The task is to find the pressure that gives GeO2 (rutile) a maximum zone-centre phonon frequency without LO shift of 845 cm⁻¹, to within 4 cm⁻¹. The runs use PBEsol in the unnamed code. Calculations are available only at the following settings: 0, 5, 10 and 15 GPa.

The search begins at 0 GPa, with a result of 817 cm⁻¹. The opening run took the outermost setting and fell short of the target. This leaves a single direction open. Moving to 5 GPa gives 844 cm⁻¹. Here the result meets the tolerance, and the search ends.